**Dependence of the mean nearest-neighbour distance of SiGe5Sn2 (P3m1) on the biaxial strain in the (0001) plane**

This section determines the biaxial strain in the (0001) plane that brings the mean nearest-neighbour distance of SiGe5Sn2 (P3m1) to 2.5115 Å, to within 0.0009 Å, using SevenNet-l3i5 as implemented in SevenNet. Calculations are available only at the settings -2.4, -1.6, -0.8 and 0 %.

The initial run is made at 0 % and gives 2.5232 Å. It is established that stretching a crystal usually moves its atoms apart. Since the value so far is too high, the search moved to -1.6 %, where the calculation gave 2.5120 Å. Since this value is within the tolerance of the target value, no further runs are needed.